Adjusting the lattice parameter c of BN (Fmm2) by share of N replaced by P

Using rev-vdW-DF2 in VASP 6.6.1, we look for the share of N replaced by P at which BN (Fmm2) reaches a lattice parameter c of 5.4131 Å, allowing a deviation of 0.0600 Å. Runs exist for 0, 25, 50, 75 and 100 % and for no other settings, so the question has to be answered on this grid.

The search begins at 75 %, where the value is 5.2457 Å. This value lies below the target. One run alone does not tell us in which direction to go, so we try 100 % next and obtain 5.5518 Å. No setting meets the tolerance. The target of 5.4131 Å falls between the results for the neighbouring settings 75 % and 100 %, and there is no setting between these two to try. Of the two, 100 % comes closer, giving 5.5518 Å. Interpolating linearly, we would expect the target near 89 %.